To find which of 13 films that contain sulfur comes within 0.050 eV of an ionisation energy of 5.980 eV, I ran PBEsol in VASP for one candidate at a time.

Below is the mean nearest-neighbour distance of each candidate, taken from earlier calculations.

```
candidate          crystal structure    film  mean nearest-neighbour distance (Å)
MgS(110)                   rock salt   3.7 Å                               2.3832
BaHfS3(11-20)                   P3m1   4.4 Å                               2.4776
Mg2SeS(100)                     Pmmn   9.4 Å                               2.5361
Zr2HfS6(11-20)                 P-3m1   9.4 Å                               2.4841
In2TeS(100)                   Pmn2_1   8.4 Å                               2.6408
Zn3Te2S(11-20)                  P3m1   6.2 Å                               2.4332
KCuS2(100)                      Cmcm  13.5 Å                               2.4141
PbS(110)                   rock salt  12.5 Å                               2.7578
Pb5SeS4(11-20)                  R-3m   4.2 Å                               2.7078
ZnS(10-10)                  wurtzite  13.1 Å                               2.2786
ZnCd3Se2S2(11-20)                R3m   6.2 Å                               2.4498
Zn2CdSeS2(100)                  Imm2   7.9 Å                               2.3389
SrS(001)                   rock salt   9.0 Å                               2.9573
```

In earlier results for films that contain sulfur, the ionisation energy was mostly lower where the mean nearest-neighbour distance was larger. I took this as the guide for the search.

I started with KCuS2(100). Its ionisation energy comes out as 4.715 eV.

The result is below the target, so I took ZnS(10-10), with a smaller mean nearest-neighbour distance of 2.2786 Å. It gives 5.956 eV.

This is the crystal I was looking for, so the search ends here.